Which of 9 crystals of space group I-4 has a band gap of 4.492 eV, within 0.100 eV? To find out, the band gap is calculated for one candidate at a time with revPBE in SIESTA 5.4.2. Before these calculations, the crystal structures had been relaxed with a different method, namely PBE.

The following table gives the known mean atomic mass of each candidate.

```
candidate	mean atomic mass (u)
Pt3P	154.05
CaTiSnPbO6	50.98
SrCaTiSnO6	39.03
Fe3P	49.63
ZrHfSn2O8	52.93
SrZrTiPbO6	52.99
BaCaTiSnO6	44.00
Ni3P	51.76
SiGeO4	27.45
```

Earlier results for crystals of space group I-4 show that those with a higher mean atomic mass mostly have a smaller band gap. This trend guides the choice of which candidate to try next.

1. Our first calculation is for Fe3P, and it returns a band gap of 0.000 eV.
2. Because the last value is too low, the next candidate should have a lower mean atomic mass. SiGeO4, at 27.45 u, is chosen and yields 4.560 eV.

With that, the search is over, since this crystal matches the target within the tolerance after two runs.